### Selecting from crystals of space group I-42m for a required maximum zone-centre phonon frequency without LO shift

Among 12 crystals of space group I-42m, we search for one whose maximum zone-centre phonon frequency without LO shift is 262.9 cm⁻¹ within 20.0 cm⁻¹. The candidates are calculated one by one with PBEsol, using the unnamed plane-wave code. Earlier calculations provide the volume per atom of every candidate, as summarized in the following table.

| candidate | volume per atom (Å³) |
|---|---|
| CdAg2GeSe4 | 25.695 |
| MgCd2HgSe4 | 27.769 |
| Cu2PS4 | 18.588 |
| CdAu2SnTe4 | 32.481 |
| KMg2InS4 | 24.574 |
| Cu2HgGeTe4 | 27.965 |
| BaSrZr2O6 | 14.127 |
| Cu3SbS4 | 18.948 |
| Cu3SbSe4 | 22.130 |
| Mg2GaAuS4 | 21.558 |
| Cu2AgPSe4 | 21.203 |
| Na3VO4 | 14.797 |

In crystals of space group I-42m, as earlier results show, the maximum zone-centre phonon frequency without LO shift mostly decreases as the volume per atom becomes larger. This served as our guide in the search.

The search begins with Na3VO4. Its maximum zone-centre phonon frequency without LO shift is 822.2 cm⁻¹. Too high, so we move to a larger volume per atom. The candidate Cu2HgGeTe4 has 27.965 Å³ and gives 220.3 cm⁻¹. A linear estimate from the last two results gives a volume per atom of about 27.033 Å³. The closest remaining candidate is MgCd2HgSe4, at 27.769 Å³. It gives 278.7 cm⁻¹. This crystal is the one the search was after. Finding it took three runs in total.